At which pressure does the band gap of InP (zinc blende) come to 1.18 eV, within 0.03 eV? Calculations with PBE in Elk answer this. The crystal structures were relaxed beforehand with PBEsol, a different method from the one used for these values. For this exercise, the available settings are limited to 0, 2, 4 and 8 GPa.

At 0 GPa, the first run gives 0.67 eV. Since the starting setting was an extreme one and its result came out too low, the search can only move in one direction. Trying 4 GPa gives 0.96 eV. The last two runs, joined by a straight line, point to about 7.0 GPa. At 8 GPa, the nearest setting available, the result is 1.19 eV. This result lies within the tolerance, and the search ends here.